## Finding the biaxial strain in the plane normal to [001] that gives Nb (bcc) a wanted shortest interatomic distance

For Nb (bcc), we look for the biaxial strain in the plane normal to [001] that brings the shortest interatomic distance to 2.878 Å, within 0.001 Å. Each setting is calculated with r2SCAN, using the unnamed plane-wave code. The calculations are limited to 0, +0.5, +1, +1.5, +2, +2.5 and +3 %, and no other settings are possible.

Starting at +3 %, the value comes out as 2.887 Å. The value so far is too high. Since stretching a crystal usually moves its atoms apart, the next setting should lie on the side that corrects this, so the next run uses +1.5 %. It gives 2.875 Å.

The linear estimate from the last two runs is about +1.88 %. The nearest setting that can be used is +2 %. It gives 2.879 Å. The result falls within the tolerance. No further runs are needed.